Search over share of Pt replaced by Pd for a target lattice parameter a in FeCoNiPt (Pm)

At which share of Pt replaced by Pd does the lattice parameter a of FeCoNiPt (Pm) come to 6.0744 Å, within 0.0500 Å? We answer this with PBEsol runs in VASP. We can run the calculations only at 0, 33.3, 66.7 and 100 %.

We start at 0 % and get 6.9950 Å.

At the extreme setting tried first, the value is too high, so only one direction is open. The next run takes 33.3 % and returns 6.9379 Å.

The last step goes the right way but not far enough. We move on to 66.7 % and get 6.9331 Å.

Right direction, too short a step. The next run at 100 % gives 6.0453 Å.

The result falls within the tolerance, and the search ends.